Picking a crystal from films with (100) faces by its minimum direct gap

In this example we had 8 films with (100) faces and wanted to find one with a minimum direct gap of 2.06 eV, within 0.04 eV. We calculated the minimum direct gap with HSE06 in VASP 6.6.1, one candidate at a time. The mean nearest-neighbour distance of each candidate was already known from earlier calculations. We listed these values in the table below.

```
candidate,crystal structure,film,mean nearest-neighbour distance (Å)
Ta2ZnO6(100),P4_2/mnm,4.7 Å,1.87
K2S3(100),Cmc2_1,10.8 Å,2.50
Ga2In3P5(100),I-4m2,6.0 Å,2.45
CdAg2SiTe4(100),I-42m,9.4 Å,2.59
SrZnAsF(100),P4/nmm,4.1 Å,2.42
Al2AsP(100),Pmn2_1,5.9 Å,2.35
InAlN2(100),Pna2_1,8.6 Å,1.89
TaNO(100),P2_1/c,4.9 Å,1.95
```

We used a trend seen in earlier results for films with (100) faces: those with a larger mean nearest-neighbour distance mostly had a smaller minimum direct gap. This guided which candidate we picked.

Our first calculation was for InAlN2(100), which gave 2.28 eV. Since the value was too high, the next candidate needed a larger mean nearest-neighbour distance. We took TaNO(100) (1.95 Å), which gave 2.29 eV. The calculation for TaNO(100) moved away from the target. This went against the rule of thumb, so the mean nearest-neighbour distance did not tell the whole story. The search continued. Since the value was too high, the next candidate needed a larger mean nearest-neighbour distance. We took SrZnAsF(100) (2.42 Å), which gave 1.66 eV. This was too low, so next we chose a crystal with a smaller mean nearest-neighbour distance: Al2AsP(100), whose mean nearest-neighbour distance is 2.35 Å. It gave 2.08 eV. Its result fell within the tolerance of the target, and we ended the search after four runs.